# Finding a target work function among films with (100) faces

Which of these 11 films with (100) faces reaches a work function of 4.47 eV within 0.02 eV? Running them in turn with PBE in GPAW. Below is the mean nearest-neighbour distance for every candidate, taken from earlier calculations.

```
candidate         crystal structure                     film  mean nearest-neighbour distance (Å)
ZnAl2Ni(100)                 P2_1/m                    6.2 Å                               2.5116
Fe2As(100)                   P4/nmm                    9.2 Å                               2.4345
MnP(100)                       Pnma                   10.4 Å                               2.2876
NbP(100)                     I4_1md                    5.0 Å                               2.4590
Ti2W5Si5Ge3(100)                  –   8 Å, Ti at the surface                               2.6032
TaV(100)                       Cmmm                    4.8 Å                               2.5980
TiAl4(100)                        –  11 Å, Al at the surface                               2.7277
NbSiAs(100)                  P4/nmm                    8.8 Å                               2.5849
YCoCuP2(100)                  I-4m2                    3.9 Å                               2.3065
Ga5Sb2As3(100)                   C2                    4.7 Å                               2.5915
ZrNiGe2(100)                 Pmn2_1                    3.9 Å                               2.5131
```

For films with (100) faces, a larger mean nearest-neighbour distance mostly goes with a smaller work function. That is from earlier results. We use it to pick the next candidate.

Started with YCoCuP2(100). Got 4.52 eV. Over target, so larger mean nearest-neighbour distance next. Candidate Fe2As(100), mean nearest-neighbour distance 2.4345 Å. Result: 4.57 eV. Fe2As(100) breaks the trend. Cannot rely on mean nearest-neighbour distance alone. Search goes on. Over target, so larger mean nearest-neighbour distance next. Candidate NbP(100), mean nearest-neighbour distance 2.4590 Å. Result: 4.47 eV. NbP(100): 4.47 eV. On target. Finished.